Task: find the biaxial strain in the (0001) plane at which the strain normal to the plane of GaInO3 (R32) reaches -1.124 %, within 0.200 %. Each run calculates the strain normal to the plane with PET-OMat-S in UPET. Only the settings -2.4, -1.2, +1.2 and +2.4 % are available for runs.

The first run, at +2.4 %, gives -2.070 %. The current value is too low. Since a crystal that is stretched in a plane usually gets thinner across it, the next run uses -1.2 %, which gives 1.150 %. Drawing a straight line through the last two runs puts the target at about +1.3 %. The run at +1.2 %, nearest to it, gives -1.172 %. The tolerance is met, which completes the search after three runs.

The table below lists all runs described above, in the order in which they were made.

```
strain (%)  normal strain (%)
2.4                    -2.070
-1.2                    1.150
1.2                    -1.172
```